A search was made for the biaxial strain in the (0001) plane at which the birefringence of SiO2 (P3_121) equals 0.005 to within 0.001, using r2SCAN as implemented in the unnamed plane-wave code. Calculations are available only at 0, +1.2, +2.4 and +3.6 %, so the search is confined to these settings.

The first calculation, at 0 %, gives 0.009.

With the first run placed at one end of the range of settings and its result too high, the remaining candidates all lay on one side, and the following run, at +1.2 %, gave 0.005. That result falls within the tolerance, which brought the search to an end.